## Pressure as a control on the lattice parameter a of Cd3Ge3B2C2 (P-6m2)

The task: find the pressure at which Cd3Ge3B2C2 (P-6m2) has a lattice parameter a of 3.5771 Å, within 0.0020 Å. We calculate with PBEsol in VASP. The answer has to come from a fixed set of settings, because runs are possible only at 0, 1.5, 3, 4.5 and 6 GPa.

Our first setting is 0 GPa. It gives 3.5886 Å. So far the result is too high. We know that pressure usually shortens the lattice parameters. This points us to 1.5 GPa, and the run there gives 3.5759 Å.

We are now within the tolerance, so no further run is needed. The search takes two runs in total. An interpolation gives about 1.36 GPa as the setting for exactly 3.5771 Å.